## The share of S replaced by Se that gives PtS (rock salt) a chosen longitudinal speed of sound

The longitudinal speed of sound of PtS (rock salt) should come to 3.97 km/s, within 0.02 km/s. The share of S replaced by Se that achieves this is sought with r2SCAN in VASP 6.6.1. At 0, 25, 50, 75 and 100 % a run is possible, and at no other setting.

A first calculation at 25 % returns 4.21 km/s. The value exceeds the target. To find the direction, a second run is made at 75 %. Result: 4.03 km/s. The last two results, joined by a straight line, point to about 92 %. At 100 %, the closest setting, the value is 3.96 km/s. That is within the tolerance of the target, so the search ends.